At what biaxial strain in the (0001) plane does NaHg2 (P6/mmm) reach a density of 9.02 g/cm³, to within 0.02 g/cm³? Calculations with PBE in VASP can settle this. The settings available are -1, 0, +1 and +2 %. No other values can be run.

The run at 0 % is the starting point, and it yields 9.06 g/cm³. The value so far is too high. Since stretching a crystal usually lowers its density, the next setting to try is +2 %, and that gives 8.83 g/cm³. The target now lies between the results at 0 % and +2 %, so the next run is at +1 %, in between. It gives 8.95 g/cm³. Between 0 % and +1 % the result passes through 9.02 g/cm³, yet both land outside the tolerance. There is no setting in between to try. Of the two, 0 % comes closer, giving 9.06 g/cm³. Interpolating linearly, the target would be reached at roughly +0.4 %.

The table below lists every run from above in the order it was carried out.

```
strain (%)  density (g/cm³)
0                      9.06
2                      8.83
1                      8.95
```